Among 15 crystals that contain antimony, the question is which has a formation energy of -1.769 eV/atom, within 0.050 eV/atom. To answer it, candidates are calculated in turn with PBE+U in VASP.

Earlier calculations give the volume per atom for every candidate, as listed below.

| candidate | volume per atom (Å³) |
|---|---|
| Al2Ni2Sb2O9 (Pbam) | 13.1 |
| NiSb2O4 (P4_2/mbc) | 15.6 |
| Ho2Mn3Sb3O14 (C2/m) | 12.4 |
| Li4Ni3SbO8 (R-3m) | 9.4 |
| Cd4Fe6SbO12 (Fmm2) | 18.1 |
| Rb2Co2Sb2O7 (C2/m) | 20.0 |
| MnFe3Sb8O16 (C222) | 16.8 |
| YV2SbO6 (R3) | 12.6 |
| VSbO2F2 (C2/c) | 14.0 |
| Sr3MnSb2O9 (P6_3/mmc) | 14.4 |
| Eu3Ag3Sb4 (I-43d) | 27.9 |
| Cr2SbO6 (P4_2/mnm) | 10.9 |
| VHgSbO4 (P4_322) | 16.8 |
| V4Sb2O9 (Pbam) | 14.2 |
| BaCo2Sb2O7 (C2) | 18.5 |

To choose among the candidates, we use what earlier results for crystals that contain antimony show: a larger volume per atom mostly comes with a higher formation energy.

1. For Cd4Fe6SbO12, the first candidate, the calculated formation energy is -1.394 eV/atom.
2. The value is too high. A smaller volume per atom should help, so Sr3MnSb2O9 (14.4 Å³) is next. Its result is -2.517 eV/atom.
3. Since the result lies below the target, we turn to a crystal with a larger volume per atom. This is MnFe3Sb8O16, at 16.8 Å³, and it gives -1.748 eV/atom.

This is close enough to -1.769 eV/atom, so this crystal is the answer to the search.